### Target density of InAg (Pm): determination of the share of Ag replaced by Au

Calculations with PBEsol in VASP determine the share of Ag replaced by Au at which the density of InAg (Pm) comes to 9.2 g/cm³, within 0.2 g/cm³. Settings other than 0, 60, 80 and 100 % are not available.

The search begins at 80 %, giving 11.6 g/cm³. This is too high, and one run does not show which way to go, so a second run follows at 100 %. It gives 12.3 g/cm³. By a straight line through the last two results, the target lies at about 11 %. Run at the nearest setting, 0 %: 9.2 g/cm³. The result is within the tolerance, so the search stops here, after three runs.